Here the question is which of 15 crystals of space group Pm gives a volume per atom of 16.728 Å³. A deviation of 0.700 Å³ is allowed. The volume per atom is calculated candidate by candidate, using r2SCAN in VASP. For each candidate, the mean atomic mass is known in advance. It is shown below.

| candidate | mean atomic mass (u) |
|---|---|
| Pd3Pt2IrGe3 | 124 |
| In8As5P3 | 87 |
| Ni2Pd4GeSn2 | 95 |
| Si3Ge2CN8 | 25 |
| Y2Sc5InN8 | 39 |
| HfTi7Si7Ge | 49 |
| Zr2HfNiSi4 | 66 |
| Zn2Pb2Se3S | 102 |
| Ti4Ni4PtSi2Ge | 63 |
| ZrHfN | 95 |
| Zn3Cd3Te4SeS | 96 |
| YScIn2N4 | 52 |
| Sn6Pb2Te2Se5S | 113 |
| SiGeSn3 | 91 |
| K2GeSnI6 | 103 |

The choice is guided by earlier results. In crystals of space group Pm, the mean atomic mass and the volume per atom mostly rise together. A higher mean atomic mass points to a larger volume per atom.

The first candidate is Sn6Pb2Te2Se5S. Its volume per atom comes out at 29.636 Å³. This lies above the target. A lower mean atomic mass should help. Zr2HfNiSi4 is taken next, with a mean atomic mass of 66 u. The result is 16.634 Å³. That is close enough to 16.728 Å³. So this crystal is the answer. It took two runs.